### Finding the biaxial strain in the (10-10) plane at which ZnTe (P6_422) reaches a target density

The task is to bring the density of ZnTe (P6_422) to 6.43 g/cm³, within 0.01 g/cm³, by changing the biaxial strain in the (10-10) plane. Each run is a PBEsol calculation in SIESTA. The choice is limited to -3, -2, -1 and 0 %. A run at a setting in between is not possible.

We start at 0 %. The result is 6.22 g/cm³. From physics we know that stretching a crystal usually lowers its density. The current value is too low, so we move to -1 %. The result is 6.29 g/cm³.

A straight line through the last two runs reaches the target at about -3.0 %. The nearest available setting is -3 %. It gives 6.43 g/cm³. That is within the tolerance, so the search stops here.